**Tuning the volume per atom of SiC (wurtzite) by isotropic strain**

For SiC (wurtzite), the aim is a volume per atom of 10.67 Å³ within 0.05 Å³, reached by varying the isotropic strain. The runs use PBE in the unnamed code. Runs can be carried out at 0, +0.6, +1.2, +1.8, +2.4 and +3 %, and at no other setting.

The search begins at 0 %, where the result is 10.50 Å³. Physical reasoning fixes the next step. The present value is too low, and a stretched lattice has more volume per atom, so the search continues with +1.8 %, giving 11.08 Å³.

By a linear estimate through the last two points, the target lies at about +0.53 %. The next run therefore uses +0.6 % and gives 10.69 Å³. This satisfies the tolerance, which concludes the search.